Target change in volume per atom within zinc-doped crystals that contain carbon

We want a crystal with a change in volume per atom of -0.27 %, within 0.01 %, from a list of 8 zinc-doped crystals that contain carbon. Method: PET-OMAD-S, program: UPET, one candidate per run. For a start, here is the distance to the site's neighbours of each candidate from earlier calculations.

```
candidate   crystal structure                                                                 defect  mean distance to neighbours (Å)
Ti10Ga6C                P-31m                                             Zn-doped, cell of 51 atoms                            2.799
Ti4AlInC2               P-6m2                                             Zn-doped, cell of 32 atoms                            2.969
Zr4AlCdC2               P-6m2  Zn-doped, −0.75% biaxial strain in the (0001) plane, cell of 32 atoms                            3.153
Ti3AlC                  Pm-3m                                             Zn-doped, cell of 40 atoms                            2.917
Nb2GaC               P6_3/mmc                                             Zn-doped, cell of 32 atoms                            2.967
TiNb3Al2C2               P3m1                                             Zn-doped, cell of 32 atoms                            2.962
Hf5Al2C3                 R-3m                                             Zn-doped, cell of 30 atoms                            3.118
LiBC                 P6_3/mmc                                             Zn-doped, cell of 54 atoms                            1.846
```

Among zinc-doped crystals that contain carbon, a larger distance to the site's neighbours mostly goes with a smaller change in volume per atom in earlier results. We use that to guide the choice.

1. We started with Zn-doped LiBC. Its change in volume per atom comes out at 3.16 %.
2. The last result is above the target, so the search moves to a larger distance to the site's neighbours. Zn-doped Hf5Al2C3, with 3.118 Å, gives -0.27 %.

Zn-doped Hf5Al2C3 does it, with -0.27 %. That is two runs in total.